Using PBE+U in VASP, we went through 8 crystals of space group P-6c2 that contain oxygen one candidate at a time, looking for one with a lattice parameter c of 10.625 Å, within 0.020 Å.

The table below gives the mean atomic mass of each candidate, which is known beforehand.

| candidate | mean atomic mass (u) |
|---|---|
| RbVSi3O9 | 26.0 |
| BaVGe3O9 | 39.3 |
| RbVSn3O9 | 45.5 |
| RbVMn3O9 | 31.8 |
| CsVSi3O9 | 29.4 |
| RbVGe3O9 | 35.6 |
| NaFeP3O9 | 22.6 |
| EuSi4O9 | 29.2 |

In earlier results for crystals of space group P-6c2 that contain oxygen, candidates with a higher mean atomic mass mostly also had a larger lattice parameter c, so we let the mean atomic mass steer the search.

For RbVMn3O9, the first candidate, we obtain 9.897 Å.

The value lies below the target, so we move to RbVSn3O9, whose higher mean atomic mass of 45.5 u should help. It gives 10.628 Å.

The result falls within the tolerance, so this is the crystal the search was after.